# Search over biaxial strain in the (001) plane for the mean nearest-neighbour distance of ZrGeO4 (I4_1/a)

Task: find the biaxial strain in the (001) plane at which the mean nearest-neighbour distance of ZrGeO4 (I4_1/a) reaches 1.8936 Å, within 0.0020 Å. Calculations with CHGNet 0.3.0 in the chgnet package. Runs are available only at 0, +1.5, +3 and +4.5 %.

The first calculation, at 0 %, gives 1.8581 Å. +1.5 % was chosen next because stretching a crystal usually moves its atoms apart and the value so far is too low. It gives 1.8717 Å. A line through the last two results gives about +3.9 %. Nearest setting is +4.5 %, result 1.8931 Å. This is within the tolerance around the target of 1.8936 Å, so the search ends here after three runs.